Finding the shear strain between [001] and [110] that gives GeSnO4 (P-42_1m) a chosen mean nearest-neighbour distance

For GeSnO4 (P-42_1m), the question is at which shear strain between [001] and [110] the mean nearest-neighbour distance reaches 1.9225 Å, within 0.0004 Å. Calculations with rigid-ion Morse in LAMMPS answer it one run at a time. It helps to keep in mind that the calculations cover just 0, +1.5, +3 and +4.5 %, and nothing beyond these settings.

Starting at +1.5 %, the calculation returns 1.9283 Å. Since the result lies above the target and one run says nothing about the trend, a second run follows at +4.5 %. The result is 1.9224 Å. The target of 1.9225 Å has now been reached closely enough, and the search finishes after two runs.